## Adjustment of biaxial strain in the (111) plane for a prescribed mean nearest-neighbour distance of PbS (rock salt)

The biaxial strain in the (111) plane at which the mean nearest-neighbour distance of PbS (rock salt) comes to 2.942 Å, within 0.002 Å, is sought. Calculations were performed with PBEsol in VASP 6.6.1. No settings other than -2, -1, 0, +1 and +2 % were considered in the calculations.

A first run is made at +2 %. It gives 2.969 Å. The next run used 0 %, which gave 2.951 Å. This setting was chosen on the side indicated by physics, since stretching a crystal usually moves its atoms apart and the preceding value was too high.

The last two runs, joined by a straight line, place the target at about -1.0 %. At -1 %, the nearest setting available, 2.942 Å is obtained. This value lies within the tolerance, so the search was concluded after three runs.